The aim here is to find the biaxial strain in the (0001) plane at which GaBSbP (P3m1) has a mean nearest-neighbour distance of 2.1616 Å to within 0.0020 Å. We address this with PBEsol in VASP 6.6.1. Runs are available at 0, +1.5, +3 and +4.5 % and at no other settings.

The first run, at 0 %, gives 2.1476 Å.

The value so far is too low. Since stretching a crystal usually moves its atoms apart, the next run moved to +3 %, which gave 2.1780 Å.

A straight line through the last two runs reaches the target at about +1.4 %. The nearest available setting is +1.5 %, which gives 2.1628 Å.

That result lies within the tolerance, and no further runs were needed. The search took three runs in total.